Solving for the strain along [0001] under uniaxial stress at which Sc4ZnGa2Ru (R-3m) reaches a target volume per atom

Task: find the strain along [0001] under uniaxial stress that brings the volume per atom of Sc4ZnGa2Ru (R-3m) to 17.188 Å³. The result may deviate by 0.010 Å³. We compute with PBEsol in VASP 6.6.1. Only the following settings can be computed: -2.25, -1.5, -0.75 and 0 %.

First run: at -1.5 %, the value is 17.273 Å³.

The value so far is too high. We know that stretching a crystal usually gives it more volume. The next setting is therefore -2.25 %. It gives 17.191 Å³. That lies within the tolerance. The search took two runs.